The question here is at which biaxial strain in the (100) plane the effective electron mass of LaTa2AlO8 (C2) reaches 1.065 mₑ, to within 0.020 mₑ. We answer it with r2SCAN calculations in VASP. Before these calculations, the structures had been relaxed with another method, PBE. The calculations can only be run at the following settings: -1, 0, +1 and +2 %.

We begin at 0 % and obtain 0.970 mₑ. That is lower than we want. One run alone does not show which way the setting should change, so a second run follows at -1 %, giving 0.895 mₑ. Assuming the result changes linearly through the last two runs, the target lies at about +1.3 %. Using the nearest possible setting, +1 %, we obtain 1.069 mₑ. This result meets the target within the tolerance, so we stopped the search at this point.